Finding which of the 10 crystals that contain scandium has a maximum zone-centre phonon frequency without LO shift of 367.5 cm⁻¹, within 20.0 cm⁻¹, meant calculating the candidates one after the other, which I did with SevenNet-l3i5 in SevenNet.

The table below lists the mean nearest-neighbour distance of each candidate, taken from earlier calculations.

```
candidate    structure  mean nearest-neighbour distance (Å)
YSc3AlInAs6       Pmm2                                 2.74
ScTaSn2O6         Pmm2                                 2.01
Sc3Al2InN6          Cm                                 2.15
Sc4AlGaN6         C2/m                                 2.18
La3ScO           Pm-3m                                 2.76
Sc2ZnO4         spinel                                 2.07
ScTaPb2S6         C2/m                                 2.56
La2ScTiO6          R-3                                 2.11
Sc3Ti2N3O4       I-4m2                                 1.99
ScAlO3              R3                                 1.96
```

Earlier results for crystals that contain scandium show that those with a larger mean nearest-neighbour distance mostly have a lower maximum zone-centre phonon frequency without LO shift, and I used this to guide the choice.

To begin with I took ScAlO3, which gave 676.8 cm⁻¹.

This was too high, which called for a larger mean nearest-neighbour distance. I chose ScTaPb2S6 at 2.56 Å, and the result was 404.4 cm⁻¹.

To bring the value down, the next candidate needed a larger mean nearest-neighbour distance, so I took YSc3AlInAs6 (2.74 Å), which gave 249.2 cm⁻¹.

We have now finished three runs without finding a suitable crystal. Taken together, the search rule and the results suggest a mean nearest-neighbour distance somewhere between 2.56 Å and 2.74 Å, with 367.5 cm⁻¹ as the value we were after, but there is no candidate left to try in that range. For reference, the closest value came from ScTaPb2S6, which gave 404.4 cm⁻¹.